## Finding the strain along [0001] under uniaxial stress that gives TaNbN (P3m1) the transverse strain we want

You wanted to know at which strain along [0001] under uniaxial stress TaNbN (P3m1) has a transverse strain of -0.32 %, to within 0.03 %. I ran PBEsol in GPAW at several settings to find out. For the setting itself, the options are limited to -1, -0.5, +0.5 and +1 %.

The run at -0.5 % came first, with 0.17 %. With the current value too high, and given that a crystal that is stretched in one direction usually shrinks across it, the sensible next step was +1 %. It produced -0.33 %. This lands close enough to the target of -0.32 %, and the search ended after two runs. For exactly -0.32 %, interpolating between the runs suggests roughly +0.970 %.